The question here: at what share of O replaced by Ge does the lattice parameter a of CaO (rock salt) reach 4.8482 Å, within 0.0090 Å? We answer it with r2SCAN calculations in the unnamed code. Calculations can be done at 0, 3.7, 6.25 and 12.5 % and at no other settings.

We start at 12.5 % and get 4.9820 Å. We started at the edge of the range and landed too high. From here the search can only go one way, so we try 6.25 %. This gives 4.8926 Å. A straight line through the last two runs reaches the target at about 3.1 %. The nearest available setting is 3.7 %, and it gives 4.8504 Å. This is within the tolerance, and no further runs are needed.